**Finding a crystal with the wanted transverse speed of sound among crystals of space group R3 that contain sulfur**

This search covers 11 crystals of space group R3 that contain sulfur. The goal is a transverse speed of sound of 2.32 km/s within 0.05 km/s, and we calculate candidates one at a time using MACE-MPA-0 in MACE. From earlier calculations, the volume per atom is already known for every candidate:

```
candidate  volume per atom (Å³)
InSnPS6                   21.27
Mg2TiGeS6                 19.51
GaIn3S6                   21.65
Zr4Te3SO4                 17.38
Ni4P3S5                   14.60
ScAl2InS6                 19.64
Li2TaNbS6                 19.64
AlGa3S6                   18.54
Al3GaS6                   17.90
Ni4Sb3S5                  17.08
AlIn3S6                   21.31
```

Earlier results for crystals of space group R3 that contain sulfur show that those with a larger volume per atom mostly have a lower transverse speed of sound, which helps choose where to look next.

We start with Ni4Sb3S5, which gives a transverse speed of sound of 2.71 km/s. The result is too high, so the next volume per atom should be larger. Al3GaS6 has 17.90 Å³. It gives 3.52 km/s. The step to Al3GaS6 went against expectations and away from the target. The volume per atom alone does not decide the outcome, and we continue from here. Being too high, this points towards a larger volume per atom. The candidate GaIn3S6, with a volume per atom of 21.65 Å³, gives 2.13 km/s. From a straight line through the last two results, the target lies at a volume per atom of about 21.14 Å³. The best match left is InSnPS6, with 21.27 Å³, and it gives 2.30 km/s. So this is the one, and no further candidates need checking.